**Searching crystals that contain silicon for a given band gap**

I ask which of 16 crystals that contain silicon has a band gap of 1.87 eV, within 0.20 eV, and calculate the band gap for one candidate at a time with rSCAN in Quantum ESPRESSO 7.5. The structures used here had been relaxed beforehand with r2SCAN, not with the method of the calculations themselves. I list the candidates with their mean atomic mass, which is known in advance.

```json
[
  {"candidate": "IrSi2", "structure": "fluorite", "mean atomic mass (u)": 83},
  {"candidate": "SiC", "structure": "Cm", "mean atomic mass (u)": 20},
  {"candidate": "ZnAu2SiS4", "structure": "I-42m", "mean atomic mass (u)": 77},
  {"candidate": "RuSi", "structure": "NiAs type", "mean atomic mass (u)": 65},
  {"candidate": "RuSi", "structure": "P2_13", "mean atomic mass (u)": 65},
  {"candidate": "RuMo2Si6", "structure": "P-3m1", "mean atomic mass (u)": 51},
  {"candidate": "ZrTi3Si4", "structure": "Pmc2_1", "mean atomic mass (u)": 43},
  {"candidate": "SiO2", "structure": "P6_222", "mean atomic mass (u)": 20},
  {"candidate": "SiO2", "structure": "P4_12_12", "mean atomic mass (u)": 20},
  {"candidate": "WSi2", "structure": "I4/mmm", "mean atomic mass (u)": 80},
  {"candidate": "K3SiF7", "structure": "P4/mbm", "mean atomic mass (u)": 25},
  {"candidate": "PdIrSi2", "structure": "Pmn2_1", "mean atomic mass (u)": 89},
  {"candidate": "SiC", "structure": "zinc blende", "mean atomic mass (u)": 20},
  {"candidate": "Cs2SiCl2F4", "structure": "I4/mmm", "mean atomic mass (u)": 49},
  {"candidate": "AuSi2N3", "structure": "Cmc2_1", "mean atomic mass (u)": 49},
  {"candidate": "Ti3W2Si3", "structure": "P6_3/mcm", "mean atomic mass (u)": 74}
]
```

For crystals that contain silicon, earlier results show that a smaller band gap mostly comes with a higher mean atomic mass. This guides my choice among the candidates.

IrSi2 comes first and gives 0.00 eV.

Too low. I therefore pick RuSi (NiAs type), whose mean atomic mass is lower at 65 u, and obtain 0.00 eV.

To bring the value up I take AuSi2N3, whose mean atomic mass of 49 u is lower. It yields 1.97 eV.

This crystal meets the target of 1.87 eV, so the search ends here.